Calculations with PBE+D3(BJ) in Quantum ESPRESSO are used to find the biaxial strain in the (0001) plane that brings the minimum direct gap of GaInSeS (P-6m2) to 0.23 eV within 0.04 eV. Calculations are available only at the following settings: -2, -1, 0, +1 and +2 %.

At 0 %, the initial run gives 0.62 eV. With the value too high and only one run available, the correct direction is unknown. A run at -1 % gives 0.81 eV. From a straight line through the previous two points, the target should be reached at roughly +2.1 %. The next run, at +2 %, gives 0.26 eV. The result is close enough to the target, and the search stops after three runs.

For reference, the complete set of runs is tabulated below in the sequence in which they were carried out.

| strain (%) | minimum direct gap (eV) |
|---|---|
| 0 | 0.62 |
| -1 | 0.81 |
| 2 | 0.26 |